## Searching crystals that contain titanium for a crystal with a given density

Among 10 crystals that contain titanium, the search looks for one with a density of 5.712 g/cm³, within 0.200 g/cm³. Each candidate is calculated separately with PET-MAD-S 1.6 in UPET 0.3.1.

Already known for every candidate is the mean atomic mass, listed here:

```
candidate  structure  mean atomic mass (u)
Ti4AlSbC2      P-6m2                 45.53
LiTiS2         P-3m1                 29.73
Zr2HfTiN4     I4/mmm                 58.10
HfTiNbN3        P3m1                 60.21
CsTiTlBr6       P3m1                 96.06
Ti5NbO12        C2/m                 29.12
TiNb2MoN4       P3m1                 48.21
TiAl3N4        P-43m                 23.11
ZrTi4N5         Immm                 35.27
TiTa       CsCl type                114.41
```

Earlier results for crystals that contain titanium show that those with a higher mean atomic mass mostly have a higher density. The search uses this to choose the next candidate.

For TiNb2MoN4, the first candidate, the result is 7.715 g/cm³. Too high. The next candidate, TiAl3N4, has a lower mean atomic mass of 23.11 u and gives 3.522 g/cm³. Linear estimate from the last two results: a mean atomic mass of about 36.22 u. Nearest candidate left: ZrTi4N5, with 35.27 u, giving 5.790 g/cm³. The result is close enough to the target, and the search stops at this crystal.